Adjustment of pressure to obtain a prescribed mean nearest-neighbour distance for TaNbC2 (P4/mmm)

The pressure at which the mean nearest-neighbour distance of TaNbC2 (P4/mmm) equals 2.2293 Å within 0.0020 Å is sought. Calculations are carried out with PET-OMat-S in UPET 0.3.1. No setting other than 0, 2.5, 5 and 10 GPa can be used in a run.

The search is started at 0 GPa, where 2.2452 Å is found. Because pressure usually brings the atoms closer together and the current value is too high, 2.5 GPa is chosen for the next run. It yields 2.2390 Å.

The last two runs are joined by a straight line, which meets the target at roughly 6.4 GPa. A run at 5 GPa, the nearest available setting, yields 2.2332 Å. To continue the change that moved the value toward the target, the next run is placed at 10 GPa. The result is 2.2226 Å. The search is closed without a setting that meets the tolerance. For 5 GPa and 10 GPa, neighbouring settings, the results enclose the target of 2.2293 Å, but both miss it by more than allowed. 5 GPa gives the closer result, 2.2332 Å. From a linear fit through the two results, about 6.8 GPa is estimated for the target.

The runs are summarized in the following table in chronological order.

| pressure (GPa) | mean nearest-neighbour distance (Å) |
|---|---|
| 0 | 2.2452 |
| 2.5 | 2.2390 |
| 5 | 2.2332 |
| 10 | 2.2226 |